# Controlling the mean nearest-neighbour distance of ZrTa2Si6 (C222) by biaxial strain in the (010) plane

At what biaxial strain in the (010) plane does the mean nearest-neighbour distance of ZrTa2Si6 (C222) reach 2.54 Å within 0.01 Å? Runs with r2SCAN in VASP 6.6.1 settle this. Calculations are available only at -2.4, -1.6, -0.8 and 0 %, so the answer must be chosen from these settings.

At 0 %, the starting point, the result is 2.59 Å. The value so far is too high. Since stretching a crystal usually moves its atoms apart, the next run uses −1.6 %, which gives 2.56 Å. From a linear estimate based on the last two runs, the target should lie near −2.67 %. The run at −2.4 %, the nearest available setting, gives 2.54 Å. This meets the target of 2.54 Å within the tolerance, and no further runs are needed.